Among 10 chlorine-doped crystals, we are looking for one with a maximum gap near the Fermi level of 1.02 eV, within 0.20 eV. We compute the maximum gap near the Fermi level for one crystal after another, using PBEsol in the unnamed plane-wave code.

We start from what earlier calculations tell us about the change in volume per atom of each candidate:

```json
[
  {"candidate": "Mg2Zn3Te5", "crystal structure": "R3m", "defect": "Cl-doped, cell of 40 atoms", "change in volume (%)": -0.442},
  {"candidate": "Zn2GaAgSe4", "crystal structure": "I-42m", "defect": "Cl-doped, cell of 32 atoms", "change in volume (%)": 1.141},
  {"candidate": "LuYO2F2", "crystal structure": "R3m", "defect": "Cl-doped, cell of 24 atoms", "change in volume (%)": 11.899},
  {"candidate": "SiGeO4", "crystal structure": "C2", "defect": "Cl-doped, cell of 36 atoms", "change in volume (%)": 4.288},
  {"candidate": "La2Si2O7", "crystal structure": "P2_1/m", "defect": "Cl-doped, cell of 44 atoms", "change in volume (%)": 2.418},
  {"candidate": "Na2SO4", "crystal structure": "Fddd", "defect": "Cl-doped, cell of 28 atoms", "change in volume (%)": 10.342},
  {"candidate": "TaAlO4", "crystal structure": "C2/m", "defect": "Cl-doped, cell of 36 atoms", "change in volume (%)": 2.762},
  {"candidate": "BP", "crystal structure": "wurtzite", "defect": "Cl-doped, cell of 72 atoms", "change in volume (%)": 0.742},
  {"candidate": "MgCr2O4", "crystal structure": "I4_1/amd", "defect": "Cl-doped, cell of 28 atoms", "change in volume (%)": 3.607},
  {"candidate": "InBO3", "crystal structure": "R-3c", "defect": "Cl-doped, cell of 40 atoms", "change in volume (%)": 5.197}
]
```

To choose the next candidate, we lean on earlier results for chlorine-doped crystals, which show that those with a larger change in volume per atom mostly have a larger maximum gap near the Fermi level.

First up is Cl-doped TaAlO4, with a maximum gap near the Fermi level of 3.52 eV. Too high. Cl-doped Mg2Zn3Te5, whose change in volume per atom is -0.442 %, is smaller in change in volume per atom and gives 1.06 eV. That settles it: this is the crystal we were looking for, found after two runs.